**W (Pm-3n): reaching a target volume per atom by varying the strain along [111] under uniaxial stress**

We want to find the strain along [111] under uniaxial stress at which the volume per atom of W (Pm-3n) reaches 15.924 Å³, within 0.010 Å³. To answer this, we run PBEsol calculations in Quantum ESPRESSO. Only the following settings can be computed: -2, -1, 0, +1 and +2 %.

The first run, at −1 %, gives 15.873 Å³. We know that stretching a crystal usually gives it more volume. With the current value too low, this points to +1 % as the next setting, and the run there gives 15.971 Å³. If we draw a straight line through the last two results, it meets the target near 0.0 %. We therefore run at 0 %, the closest available setting, and obtain 15.921 Å³. The result is within the tolerance of the target value, so no further runs are needed. In total the search took three runs.